The question addressed here is at which strain along [100] under uniaxial stress the volume per atom of Nb2VMoO8 (Pm) equals 11.027 Å³ to within 0.004 Å³. Calculations with PBEsol in VASP 6.6.1 are used to answer it. The available runs are restricted to the settings -2, -1, 0, +1 and +2 %.

The first run, at 0 %, gives 11.006 Å³. The last value was too low. Because stretching a crystal usually gives it more volume, the search continued at +1 %, where the value is 11.024 Å³. The value is within the tolerance of the target, so the search stops here, after two runs in total.